### Screening crystals that contain lanthanum for a target density

Using SevenNet-0 in SevenNet 0.13.0, I calculate the density of 11 crystals that contain lanthanum one at a time until one reaches 5.0 g/cm³ within 0.1 g/cm³. For every candidate, the mean atomic mass is known in advance and given below.

| candidate | mean atomic mass (u) |
|---|---|
| LaLuPCl (R3m) | 95.08 |
| La4N2O3 (P-6m2) | 70.18 |
| LaAlO3 (P3m1) | 42.78 |
| LaScAl2O6 (P-3m1) | 33.38 |
| BaLaCu2O6 (P4/mmm) | 49.93 |
| LaIr5 (P6/mmm) | 183.34 |
| LaCo2As2 (I4/mmm) | 81.32 |
| LaYSi2O7 (C2) | 36.00 |
| LaCrGe3 (P6_3/mmc) | 81.76 |
| SrLiLaNb3O9 (P3m1) | 43.75 |
| La2YCu3O6 (C2/m) | 54.45 |

For crystals that contain lanthanum, earlier results link a higher mean atomic mass to a higher density in most cases. I pick candidates with this in mind. The search begins with LaLuPCl. Its density is 6.5 g/cm³. That is too high, so I take a crystal with a lower mean atomic mass next: LaCo2As2, whose mean atomic mass is 81.32 u. It gives 7.7 g/cm³. The rule of thumb fails for LaCo2As2: its result is further from the target. So the mean atomic mass does not settle it, and I keep searching. Being above the target, this calls for a candidate with a lower mean atomic mass. SrLiLaNb3O9, at 43.75 u, gives 5.4 g/cm³. A linear estimate from the last two results gives a mean atomic mass of roughly 37.22 u. The closest remaining candidate is LaYSi2O7 (36.00 u), which yields 4.2 g/cm³. The result is below the target. Next is LaAlO3, with a higher mean atomic mass of 42.78 u, which gives 5.0 g/cm³. The result lies within the tolerance, so this crystal is the one sought.